### Searching crystals of the CsCl type that contain molybdenum for a wanted density

Out of 8 crystals of the CsCl type that contain molybdenum, which one has a density of 9.011 g/cm³ (within 0.200 g/cm³)? To find out, we calculated the density for the candidates one after the other, using PBE in VASP 6.6.1. The known mean atomic mass values of the candidates are these:

| candidate | mean atomic mass (u) |
|---|---|
| CdMo | 104.18 |
| MoPb | 151.57 |
| TbMo | 127.44 |
| MoS | 64.00 |
| KMo | 67.52 |
| HfMo | 137.22 |
| GaMo | 82.84 |
| BeMo | 52.48 |

Among crystals of the CsCl type that contain molybdenum, earlier results show that a higher density is mostly found where the mean atomic mass is higher. This guided our choice.

We started with MoS, which gives 7.826 g/cm³. Since this is too low, the next candidate should have a higher mean atomic mass. We chose GaMo (82.84 u) and got 9.032 g/cm³. Since this is within the tolerance of the target, we can stop here.